At what strain along [001] under uniaxial stress would the volume per atom of Co2MoB4 (Immm) reach 8.20 Å³, within 0.01 Å³? Calculations with PET-OMat-S in UPET were used to find out. Only a fixed set of settings was available for the simulations: -3, -2, -1 and 0 %.

The search began at 0 %, which gave 8.23 Å³.

The value so far was too high. Since stretching a crystal usually gives it more volume, the next run used -1 %, which gave 8.20 Å³.

That settled it. The result lay within the tolerance, and two runs had been enough.